Goal: find which of 9 films that contain arsenic comes to a work function of 4.616 eV, within 0.007 eV. I ran PBEsol in GPAW 26.7.0, one candidate after another. Earlier calculations already give the mean nearest-neighbour distance for all candidates. Here they are:

| candidate | crystal structure | film | mean nearest-neighbour distance (Å) |
|---|---|---|---|
| Ru3AsP2(100) | – | 8 Å, As at the surface | 2.36 |
| Al3InAs4(100) | I4/mmm | 13.4 Å | 2.59 |
| ZnNiAs2Te2(100) | Pmn2_1 | 6.5 Å | 2.42 |
| Co2AsI(11-20) | P-6m2 | 9.0 Å | 2.37 |
| ZrCuSiAs(100) | P4/nmm | 5.5 Å | 2.52 |
| TaGaAs(001) | C2 | 18.0 Å | 2.59 |
| TaNbAsP(010) | Imm2 | 8.5 Å | 2.51 |
| Al3BiAs2(100) | I-4m2 | 6.2 Å | 2.51 |
| BeGeAs2(11-20) | P3m1 | 5.7 Å | 2.27 |

Earlier results for films that contain arsenic show that those with a larger mean nearest-neighbour distance mostly have a smaller work function. I used this to guide the choice.

I began with Al3InAs4(100) and got 4.581 eV. That is too low, so next is a crystal with a smaller mean nearest-neighbour distance: ZrCuSiAs(100), with 2.52 Å. It gives 4.616 eV. That is close enough to 4.616 eV, so the search ends with this crystal.